At which biaxial strain in the (0001) plane does the maximum zone-centre phonon frequency without LO shift of Ge (P6_3/mmc) reach 254.65 cm⁻¹, within 1.00 cm⁻¹? Calculations with GFN1-xTB in tblite 0.8.0 are used to answer this question. Within this study, a crystal can be computed at -3, -2, -1 and 0 % only.

The search begins at 0 %, where the result is 230.41 cm⁻¹. Since the first run already used an extreme setting and its result came out too low, there was no choice about the direction of the next step. That step was −2 %, with a result of 248.85 cm⁻¹.

On a linear estimate from the last two runs, the target lies near −2.6 %. The nearest setting on offer is −3 %, with a result of 255.14 cm⁻¹. That is close enough to the target of 254.65 cm⁻¹, so the search stops after three runs.